At which strain along [001] under uniaxial stress does W3Si5Ge (Fmm2) attain a volume per atom of 13.694 Å³, to within 0.010 Å³? This was determined from r2SCAN calculations performed with VASP 6.6.1. Calculations are available only at the following settings: -3, -2, -1 and 0 %.

We began at −2 %, which yields 13.522 Å³. It is known that stretching a crystal usually gives it more volume. As the value so far was too low, the search moved to 0 %, where the result was 13.700 Å³. This lies within the tolerance of the target value, and the search therefore stops here. Interpolated between the runs, exactly 13.694 Å³ would be attained at roughly −0.07 %.